Searching crystals that contain tungsten for a given formation energy

One candidate at a time, PBEsol calculations in SIESTA give the formation energy of 11 crystals that contain tungsten until one reaches -1.1224 eV/atom, within 0.0900 eV/atom.

Candidates with their known mean atomic mass:

| candidate | structure | mean atomic mass (u) |
|---|---|---|
| Ta2WCN2 | Amm2 | 97.63 |
| W3Mo | P2/m | 161.87 |
| RbSrLaWO6 | F-43m | 59.18 |
| Ti3Nb2WN6 | Cmmm | 49.77 |
| CaWS4 | I4_1/a | 58.69 |
| HfW2CN2 | P-3m1 | 97.70 |
| TaAl7CuW2 | Cm | 72.82 |
| W3Mo4 | R3m | 133.62 |
| W3MoSi8 | C2/m | 72.68 |
| TaW3 | P2/m | 183.12 |
| WO3 | P4/ncc | 57.96 |

In earlier results on crystals that contain tungsten, mean atomic masses and formation energies mostly rise together: a higher mean atomic mass, a higher formation energy. That guides the choice. A first run on W3Mo returns a formation energy of -0.0029 eV/atom. Above target, so HfW2CN2 is chosen for its lower mean atomic mass of 97.70 u. It yields -0.7114 eV/atom. Linear estimate from the last two results: a mean atomic mass near 60.48 u. Of the remaining candidates, RbSrLaWO6, at 59.18 u, comes nearest. Result: -2.7783 eV/atom. Joining the last two results by a straight line points to a mean atomic mass of roughly 90.04 u. Ta2WCN2 lies nearest with 97.63 u and yields -1.0777 eV/atom. This is the crystal that was looked for.